Here we look for the biaxial strain in the (11-20) plane at which the minimum direct gap of Al2GaInS6 (R3) equals 1.91 eV, within 0.04 eV, based on AM05 calculations in VASP 6.6.1. All calculations start from structures that had already been relaxed with LDA. Runs are available only at the following settings: 0, +1.2, +2.4 and +3.6 %.

The first calculation is done at 0 % and comes out at 1.99 eV.

Since the first value, taken at one end of the available settings, was too high, the remaining candidates all lie on a single side. Next comes +1.2 %, and it gives 1.80 eV. No setting meets the tolerance. The target of 1.91 eV lies between the results for 0 % and +1.2 %, but neither is close enough. The closest is 0 %, with 1.99 eV. A straight line between the two results reaches 1.91 eV at about +0.5 %.